**Screening crystals of space group R3m by minimum optical phonon frequency**

This entry searches 14 crystals of space group R3m for one with a minimum optical phonon frequency of 36 cm⁻¹, allowing 5 cm⁻¹. I calculate candidates in turn with PBEsol+D3, using SIESTA 5.4.2.

The following table shows the bulk modulus of the candidates, as obtained in earlier calculations.

```
candidate  bulk modulus (GPa)
ZnCdTe2                    52
ZnSiN2                    189
In2TeSe                    32
ZnCd3SeS3                  77
CdZnS2                     77
InBiTeSe2                  54
BiSbSe3                    52
AlTlAsP                    65
MgZnSe2                    59
Al2TeSe                    32
Mg2Zn3O5                  141
AgBiPCl                    65
MgGaInSe4                  50
SiSnC2                    167
```

For crystals of space group R3m, earlier results suggest that a higher bulk modulus mostly goes with a higher minimum optical phonon frequency, and the choice of candidates follows this.

First candidate: MgZnSe2, with a minimum optical phonon frequency of 50 cm⁻¹.

That is too high, so the next candidate should have a lower bulk modulus: ZnCdTe2, with 52 GPa. It gives 35 cm⁻¹.

The search is complete after two runs, since this crystal is the one that was looked for.